# Finding the pressure that gives AlNi (CsCl type) a target mean nearest-neighbour distance

I look for the pressure that gives AlNi (CsCl type) a mean nearest-neighbour distance of 2.4618 Å, within 0.0010 Å. Method: r2SCAN, run in VASP 6.6.1. I have no settings other than 0, 1.5, 3 and 4.5 GPa to work with.

I begin with 0 GPa and get 2.4777 Å. I need to correct a value that is too high. Given that pressure usually brings the atoms closer together, the setting to try is 1.5 GPa. It yields 2.4708 Å. From a straight line through the last two runs: about 3.5 GPa. Next run at 3 GPa, the closest I can use. Result: 2.4643 Å. Closer, not there yet. I continue to 4.5 GPa and get 2.4579 Å. There is no setting to report. The target sits between the results for the adjacent settings 3 GPa and 4.5 GPa, and neither is close enough. Of the two, 3 GPa is closer (2.4643 Å). On a straight line between them, 2.4618 Å corresponds to about 3.6 GPa.